## Finding a crystal with the wanted density among crystals that contain zinc

The question: which of 15 crystals that contain zinc has a density of 11.63 g/cm³, within 0.20 g/cm³? We calculate the density with PBEsol in the unnamed code, one candidate at a time.

The mean atomic mass is already known for every candidate, as listed below.

| candidate | structure | mean atomic mass (u) |
|---|---|---|
| ZnS | zinc blende | 48.72 |
| ZnO | Pm-3n | 40.69 |
| ZnS | wurtzite | 48.72 |
| Zn4HO4 | P2/m | 36.28 |
| Zn3In2Au3 | P1 | 127.09 |
| ZnF2 | rutile | 34.46 |
| ZnCu2 | CdI2 type | 64.16 |
| AlZnInO4 | R3m | 38.74 |
| Zn7CdTe8 | F-43m | 99.43 |
| ZnSnP2 | chalcopyrite | 61.51 |
| RbLiZnS2 | I-4m2 | 44.38 |
| BaZnSbF | P4/nmm | 85.87 |
| ZnCd | CsCl type | 88.89 |
| NbZn3Ga3 | R-3m | 71.17 |
| ZnCdO2 | P3m1 | 52.45 |

The choice is guided by earlier results for crystals that contain zinc, in which those with a higher mean atomic mass mostly have a higher density.

The first candidate is ZnS (wurtzite), and its density comes out as 4.21 g/cm³.

Below the target, so we choose Zn3In2Au3, whose mean atomic mass of 127.09 u is higher, and obtain 11.71 g/cm³.

Close enough to 11.63 g/cm³. This crystal is the one we were after.